Search over biaxial strain in the (0001) plane for a wanted strain normal to the plane of Ti2TeSe2S (P3m1)

At which biaxial strain in the (0001) plane does the strain normal to the plane of Ti2TeSe2S (P3m1) come to -0.9 %, within 0.2 %? Calculations with rev-vdW-DF2, run in Quantum ESPRESSO, are used to settle this. The available settings are -3, -1.5, +1.5 and +3 %, and runs at any other setting are not possible.

The first run, at -1.5 %, gives 0.7 %.

The value obtained so far is too high. Because a crystal that is stretched in a plane usually gets thinner across it, the search moves to +1.5 %, which gives -0.9 %. The value is close enough to the target, and the workflow ends the search at this point.